For Si3Sn (Fmm2), we search for the thickness of a hydrogen-capped film with (010) faces at which the minimum direct gap equals 0.87 eV within 0.07 eV. All runs use PBEsol in VASP. Only 4.8, 9.6, 14.4 and 19.2 Å are available as settings for the runs.

A first run at 19.2 Å returns 0.43 eV.

We start at the end of the available settings, and the value comes out too low. The remaining settings all lie on one side, so we take 9.6 Å next and find 0.87 eV.

We accept this result, since it falls within the tolerance around the target 0.87 eV. The search ends after two runs.